# Screening films with (010) faces that contain silicon for a prescribed work function

The question to be answered is which of 14 films with (010) faces that contain silicon has a work function of 4.27 eV, within 0.04 eV. The work function is calculated for one candidate at a time with PBEsol in VASP. Earlier calculations provide the mean nearest-neighbour distance for every candidate, as given in the following table.

| candidate | crystal structure | film | mean nearest-neighbour distance (Å) |
|---|---|---|---|
| Pt2SiGe(010) | P2_1/m | 3.6 Å | 2.4245 |
| ZrTiNiSi3(010) | Amm2 | 5.6 Å | 2.5082 |
| Si3GeC2(010) | Cc | 15.2 Å | 1.9577 |
| Ti2Al3Si(010) | – | 12 Å, Si at the surface | 2.7149 |
| Pt2Si(010) | Pnma | 7.3 Å | 2.4076 |
| CoNi3Si4(010) | Pmc2_1 | 11.3 Å | 2.2417 |
| NbW2MoSi8(010) | Cmmm | 11.9 Å | 2.5457 |
| PdSi(010) | Pnma | 3.5 Å | 2.3275 |
| TaIrSi(010) | Pnma | 5.7 Å | 2.4329 |
| TiVSi2(010) | Cmmm | 6.3 Å | 2.5107 |
| ZrHfPdPtSi2(010) | Pmc2_1 | 22.6 Å | 2.5482 |
| TiPdSi2(010) | Pmc2_1 | 9.5 Å | 2.4146 |
| NbWSi4(010) | P2_1/m | 4.6 Å | 2.5376 |
| SiC3N4(010) | – | 11 Å, Si at the surface | 1.4517 |

Earlier results for films with (010) faces that contain silicon show that those with a larger mean nearest-neighbour distance mostly have a smaller work function. This is used to guide the choice of the next candidate.

1. The search is begun with Ti2Al3Si(010), for which 3.97 eV is obtained.
2. The value lies below the target. A candidate with a smaller mean nearest-neighbour distance is therefore needed, and ZrTiNiSi3(010), with 2.5082 Å, is calculated, giving 4.39 eV.
3. A straight-line estimate gives a mean nearest-neighbour distance of approximately 2.5673 Å for the target. Of the candidates left, ZrHfPdPtSi2(010) lies nearest, at 2.5482 Å, and a value of 3.67 eV is found.
4. This is too low, so a crystal with a smaller mean nearest-neighbour distance is taken next: NbWSi4(010), whose mean nearest-neighbour distance is 2.5376 Å. It gives 4.29 eV.

This crystal meets the target within the tolerance, and no further candidates are examined after four runs.